This example searches among 11 crystals of space group Pm. The goal is a minimum direct gap of 0.918 eV, within 0.090 eV. Each run calculates one candidate with r2SCAN+D3(BJ) in the unnamed plane-wave code. Start with what is known. Earlier calculations give the following volumes per atom for the candidates.

```
candidate    volume per atom (Å³)
Ga2Bi2Te3S3                  26.8
Ta3VO10                      13.3
Bi2Sb2Te3S3                  29.8
In2Bi2Te3S3                  28.9
As3PS6                       21.9
Al2Bi2Te3S3                  26.7
ZrTiP2Cl2                    22.1
Sn2AsPCl2                    29.5
As3PSe6                      23.6
HfTiO6                       10.7
Ag2C2SN2O                    16.5
```

To choose, we look at earlier results for crystals of space group Pm. There, a smaller minimum direct gap mostly goes with a larger volume per atom.

1. First we calculate As3PSe6. This gives 0.344 eV.
2. This is too low. So we pick a crystal with a smaller volume per atom: As3PS6, with 21.9 Å³. It gives 0.832 eV.

This matches the target of 0.918 eV, so this crystal is the answer.